# Dependence of the band gap of Ni2P2O7 (P2_1/c) on biaxial strain in the (001) plane

For Ni2P2O7 (P2_1/c), the biaxial strain in the (001) plane is sought that gives a band gap of 4.85 eV, with a tolerance of 0.01 eV. All runs use HSEsol in VASP. Geometries were taken from a prior relaxation with PBEsol. No setting other than -2, -1, 0, +1 and +2 % can be used in the runs.

The first run is made at 0 % and gives 4.88 eV.

The value exceeds the target, and one run does not show which way to go, so +1 % is tried next. It gives 4.85 eV. This meets the target of 4.85 eV within the tolerance, and the search stops here.